For LiBr (rock salt) I looked for the pressure that gives a minimum direct gap of 5.5 eV, accepting a deviation of up to 0.1 eV. The calculations were done with PBE+D4 in CP2K. My runs are limited to 0, 1.5, 3 and 6 GPa.

A first calculation at 0 GPa yields 5.0 eV. I began at one end of the available settings. The value was too low, so the only settings left to try were on one side, and I continued with 1.5 GPa. It gave 5.3 eV. A linear estimate from the last two points puts the target near 2.5 GPa. I ran the closest setting, 3 GPa, and got 5.5 eV. That is within tolerance, so I stopped there.

The table below lists every run described above, in the order I made them.

| pressure (GPa) | minimum direct gap (eV) |
|---|---|
| 0 | 5.0 |
| 1.5 | 5.3 |
| 3 | 5.5 |